# Finding the share of S replaced by Se that gives FeS2 (Pnnm) the band gap we want

We want the share of S replaced by Se at which the band gap of FeS2 (Pnnm) reaches 0.850 eV, within 0.030 eV, and we find it with PBEsol calculations in VASP 6.6.1. The settings we can actually compute are 0, 25, 50, 75 and 100 %, and that is the full list.

We begin with 75 %, which gives 0.365 eV. We need a higher value but can't tell the direction from one run, so we check 100 %. It gives 0.313 eV. We went the wrong way, so the next run is at 50 %, on the other side. It gives 0.517 eV. We're heading the right way and need to go further, so we run 25 % and get 0.621 eV. Good direction, too short a step. We go further, to 0 %, and get 0.866 eV. Close enough: the result sits within the tolerance, so the search ends here. An interpolation between the runs gives about 1.6 % for exactly 0.850 eV.

Here are all the runs we just went through, in the order we made them.

```
share replaced (%),band gap (eV)
75,0.365
100,0.313
50,0.517
25,0.621
0,0.866
```